Finding a crystal with a given maximum zone-centre phonon frequency without LO shift among crystals that contain lanthanum

This section searches 13 crystals that contain lanthanum for one with a maximum zone-centre phonon frequency without LO shift of 640.35 cm⁻¹, to within 20.00 cm⁻¹. Candidates are calculated one at a time with MACE-MPA-0 in MACE 0.3.16. The following table collects the bulk modulus of every candidate, taken from earlier calculations.

```
candidate	structure	bulk modulus (GPa)
LaGeNO2	Pmma	165
Ba2LaCu2BiO7	Pmm2	94
LaTiSO2	P4/mmm	150
CaLa2SiO6	R-3	140
La2NiSiO6	P4/mmm	188
LaScAl2O6	P-3m1	154
LaNd	R-3m	28
La2CuSi	P4/mmm	47
NaLaRu2O6	P4/mmm	172
LaLuS3	C2/m	62
La2AlGa3Ni2	Amm2	75
LaNi3B2	P6/mmm	179
LaLuO3	C2/m	119
```

Earlier results for crystals that contain lanthanum indicate that a higher bulk modulus mostly goes together with a higher maximum zone-centre phonon frequency without LO shift. The choice of candidates was based on this.

1. As a starting point, Ba2LaCu2BiO7 is calculated, giving a maximum zone-centre phonon frequency without LO shift of 517.85 cm⁻¹.
2. This is too low, so a crystal with a higher bulk modulus is tried next: LaLuO3, whose bulk modulus is 119 GPa. It gives 532.39 cm⁻¹.
3. Since the result lies below the target, the next candidate should have a higher bulk modulus. This is CaLa2SiO6, with 140 GPa, and its calculation gives 677.12 cm⁻¹.

At this point the search comes to an end without a match. Taken together, the results so far and the rule that guided the search place the wanted crystal at a bulk modulus between 119 GPa and 140 GPa, yet none of the candidates not yet tried falls in that interval. The closest result was that of CaLa2SiO6, at 677.12 cm⁻¹.